At which share of Te replaced by Se does the electronic permittivity of AlAgSiTe4 (I-4) reach 8.32, within 0.20? Calculations with PBEsol in the unnamed plane-wave code should answer this. Keep in mind that runs are restricted to 0, 25, 50, 75 and 100 %.

At 0 %, the result is 10.73. Too high on the first run, at the edge of the range. Only one direction is left to search. With 50 %, the result is 9.03. The last two runs, joined by a straight line, point to about 71 %. So the next run is at 75 %, the nearest setting available, and it gives 8.33. This meets the target, and we stop.